Which of 10 crystals that contain aluminium has a mean nearest-neighbour distance of 2.582 Å, within 0.020 Å? Candidates are calculated one at a time with rVV10 in Quantum ESPRESSO. Below, each candidate with its mean atomic mass, which is known beforehand.

```
candidate	structure	mean atomic mass (u)
Al2GaInN4	P-42m	36.8
Al4TeSeS2	P3m1	47.3
Al2Cu	CdI2 type	39.2
AlBP2	P-6m2	24.9
Al3Pt2	P-3m1	94.2
AlGa2N3	P3m1	34.7
AlBSb2	P-6m2	70.3
AlW3	Pm-3n	144.6
AlAs	wurtzite	51.0
AlBAs2	P-3m1	46.9
```

Earlier results for crystals that contain aluminium show that those with a higher mean atomic mass mostly have a larger mean nearest-neighbour distance. This guides the choice among the candidates.

First candidate: Al3Pt2, with a mean nearest-neighbour distance of 2.543 Å.

Since this falls short, a candidate with a higher mean atomic mass is chosen: AlW3 (144.6 u), which returns 2.585 Å.

This is the crystal we were looking for, so the search stops here.